### Search over strain along [100] under uniaxial stress for a target transverse strain of MgZn5O6 (P-4m2)

The transverse strain of MgZn5O6 (P-4m2) was to be brought to −0.52 %, within 0.05 %, by choice of the strain along [100] under uniaxial stress. The runs used PBE in VASP. Runs were possible only at the following settings: -1.5, -0.75, +0.75 and +1.5 %.

The first run, at −0.75 %, gave 0.26 %.

So far the value had been too high. It is known that a crystal that is stretched in one direction usually shrinks across it. On that basis +0.75 % was chosen next, and it gave −0.27 %.

From the last two runs, a linear estimate pointed to about +1.46 %. At +1.5 %, the nearest setting available, the result was −0.55 %.

The result fell within the tolerance, and no further runs were needed.